Ge2SnTe3 (Cm): the share of Te replaced by Se for a given lattice parameter c

The question is which share of Te replaced by Se brings the lattice parameter c of Ge2SnTe3 (Cm) to 4.1767 Å within 0.0100 Å. It is answered by runs with PBEsol in the unnamed plane-wave code. The available settings are limited to 0, 33.3, 50, 83.3 and 100 %.

The search begins at 100 %, which gives 4.0332 Å. At the extreme setting of the first run, the value is too low. This leaves settings on one side only. The search moves to 83.3 %. It gives 4.0438 Å.

The last step went the right way, but not far enough. The next run goes further, to 50 %. It gives 4.1749 Å. This lies within the tolerance. The search ends after three runs.